For a set of 15 crystals that contain phosphorus, the task is to find one with an effective hole mass of 0.170 mₑ, within 0.020 mₑ. Candidates are calculated one by one with PBEsol in Quantum ESPRESSO.

Earlier calculations give the following values of band gap for the candidates.

| candidate | band gap (eV) |
|---|---|
| Al4In3As4P3 (R3m) | 0.77 |
| Ga2InP3 (R3) | 0.90 |
| In6AsP5 (C222) | 0.39 |
| Si2P2O (Cmc2_1) | 1.23 |
| Al3InP4 (P-4m2) | 1.43 |
| Al2GaP3 (I-4m2) | 1.45 |
| Al4SbAs2P (P-42m) | 0.54 |
| Sr2AuP (Heusler) | 0.49 |
| Al6Ga4In2As3P9 (P1) | 1.24 |
| Al5In2P7 (R3m) | 1.03 |
| AlInSbP (Cm) | 0.47 |
| AlGa2AsP2 (Imm2) | 1.39 |
| B12SbP (R3m) | 2.55 |
| Al4SbAs2P (Amm2) | 0.64 |
| Al3Ga2In2P7 (I-4m2) | 1.46 |

The next candidate was chosen using a trend from earlier results for crystals that contain phosphorus: a larger band gap mostly goes with a larger effective hole mass.

The first candidate is Al6Ga4In2As3P9, and its effective hole mass comes out as 0.233 mₑ. Since the value is too high, the next candidate is Al5In2P7, with a smaller band gap of 1.03 eV. Its result is 0.348 mₑ. Al5In2P7 moves the result away from the target instead of closer, so other factors besides the band gap matter. The search goes on. Since the value is too high, the next candidate is In6AsP5, with a smaller band gap of 0.39 eV. Its result is 0.082 mₑ. A straight line through the last two results puts the target at a band gap of about 0.60 eV. Of the remaining candidates, Al4SbAs2P (Amm2) comes nearest (0.64 eV), and it gives 0.230 mₑ. A linear estimate from the last two results points to a band gap of about 0.54 eV. The closest remaining candidate is Al4SbAs2P (P-42m), with 0.54 eV, which gives 0.223 mₑ. Too high, so a crystal with a smaller band gap is tried: AlInSbP, at 0.47 eV, which gives 0.182 mₑ. The result matches the target of 0.170 mₑ within the tolerance, so this crystal is the one sought.